# A wanted c-axis thermal expansion coefficient at 300 K among crystals of space group P-3m1

Which of 15 crystals of space group P-3m1 has a c-axis thermal expansion coefficient at 300 K of 8.45 ×10⁻⁶/K, within 0.90 ×10⁻⁶/K? The c-axis thermal expansion coefficient at 300 K is calculated with PBEsol in VASP 6.6.1, one candidate at a time.

The table below collects the bulk modulus for every candidate, as found in earlier calculations.

```
candidate,bulk modulus (GPa)
Sr2CaBi2,30.4
IrRu,371.2
Cs2PdC2,33.0
BaCd2As2,51.5
YSc2N3,194.2
CaCd2Sb2,45.1
SiGe,81.1
BaCd2P2,58.4
AgPt,193.2
MgZn2O3,178.1
WMoC2,382.1
CaMg2As2,53.4
Mg2SnS3,72.1
SnPb2SeS2,57.7
HfTaC2,269.3
```

For crystals of space group P-3m1, earlier results suggest that bulk modulus and c-axis thermal expansion coefficient at 300 K move in opposite directions: a higher bulk modulus usually means a smaller c-axis thermal expansion coefficient at 300 K. This is how the candidates are chosen.

The first candidate is SnPb2SeS2, with a c-axis thermal expansion coefficient at 300 K of 16.59 ×10⁻⁶/K.

Above the target. Next is MgZn2O3, with a bulk modulus of 178.1 GPa, which is higher. The calculation gives 13.15 ×10⁻⁶/K.

From the last two results, a straight line meets the target at a bulk modulus of roughly 342.6 GPa. Among those left, IrRu is nearest with 371.2 GPa, and its result is 7.10 ×10⁻⁶/K.

That is below the target, so the next candidate has a lower bulk modulus: HfTaC2, at 269.3 GPa. It gives 7.38 ×10⁻⁶/K.

The result is too low. We move to a crystal with a lower bulk modulus, YSc2N3 (194.2 GPa), which gives 7.85 ×10⁻⁶/K.

The result is within the tolerance. This is the crystal we were searching for.